For ZnCdSeS (Pmm2), we seek the strain along [010] under uniaxial stress at which the minimum direct gap equals 0.82 eV within 0.01 eV, using PBEsol calculations in VASP 6.6.1. For reference, the available settings are 0, +1.2, +2.4 and +3.6 %, and no others.

We begin at +2.4 %, which gives 0.85 eV.

That lies too high. To see how the value responds, a second run follows at +3.6 %, giving 0.82 eV. That is close enough to the target of 0.82 eV, and the search stops here.